**Matching a wanted band gap among sheets that contain zirconium**

Here the aim is to find, among 12 sheets that contain zirconium, one with a band gap of 0.401 eV, within 0.040 eV. The calculations use rev-vdW-DF2 in VASP and cover one candidate at a time.

The following table collects known values. It lists the mean nearest-neighbour distance of each candidate, as found in earlier calculations.

| candidate | form | mean nearest-neighbour distance (Å) |
|---|---|---|
| ZrSiTe | 2 layers | 2.78 |
| ZrTiTe4 | single layer | 2.81 |
| ZrHfSe4 | single layer | 2.68 |
| ZrSnS4 | 2 layers | 2.57 |
| ZrI2 | single layer | 2.93 |
| ZrSO | single layer | 2.28 |
| ZrSeS | 4 layers | 2.61 |
| ZrS2 | single layer | 2.57 |
| ZrHf2Se6 | 2 layers | 2.68 |
| Zr2Se3S | single layer | 2.63 |
| ZrS3 | 2 layers | 2.35 |
| ZrSe2 | single layer | 2.70 |

Earlier work on sheets that contain zirconium gives a rule. A larger mean nearest-neighbour distance mostly means a smaller band gap. The search follows this rule.

1. The search starts with ZrSeS. It gives 0.506 eV.
2. Since this is too high, Zr2Se3S is chosen next. Its mean nearest-neighbour distance, 2.63 Å, is larger. It gives 0.471 eV.
3. This is too high. So the next candidate should have a larger mean nearest-neighbour distance. It is ZrHfSe4, with a mean nearest-neighbour distance of 2.68 Å. It gives 0.456 eV.
4. By a linear estimate, the target needs a mean nearest-neighbour distance of about 2.86 Å. Among the remaining crystals, ZrTiTe4 is closest (2.81 Å). It gives 0.000 eV.
5. On a straight line through the last two points, the target lies at a mean nearest-neighbour distance of about 2.70 Å. ZrSe2, with 2.70 Å, is nearest among those left. Its result is 0.427 eV.

This is the crystal that was looked for. The search ends here.